**Screening crystals of space group R3 for a target formation energy**

The question is which of 15 crystals of space group R3 has a formation energy of -2.239 eV/atom, within 0.090 eV/atom. The formation energy is calculated one candidate at a time with PBE in VASP.

Each candidate's mean atomic mass is already known. The table below shows these values.

\begin{tabular}{lr}
\hline
candidate & mean atomic mass (u) \\
\hline
AlB2N3 & 15.1 \\
LaScRu2O6 & 48.2 \\
Fe4Si3Ge & 47.5 \\
LuAl3O6 & 35.2 \\
Al2InP3 & 43.6 \\
Co3PtSi3Ge & 66.1 \\
TiAg2WO6 & 54.3 \\
GaBi3O6 & 79.3 \\
YMnO3 & 38.4 \\
LuAlBi2O6 & 71.6 \\
MnSnSe3 & 82.1 \\
SrAl2SnO6 & 35.6 \\
LiNb2AgO6 & 39.7 \\
Mg2ZrSnS6 & 45.1 \\
Ti2FeCoO6 & 30.7 \\
\hline
\end{tabular}

Earlier results indicate a rule for crystals of space group R3. Those with a higher mean atomic mass mostly show a higher formation energy. The search relies on this rule.

The first candidate is YMnO3. Its formation energy comes out as -2.610 eV/atom.

The value is below the target. The next candidate needs a higher mean atomic mass. Mg2ZrSnS6 has 45.1 u and gives -1.081 eV/atom.

The target is estimated at a mean atomic mass of about 40.0 u by a straight line through the last two points, and LiNb2AgO6, with 39.7 u, is the closest remaining choice. It gives -2.233 eV/atom.

The tolerance is met by this crystal. The search took three runs in total.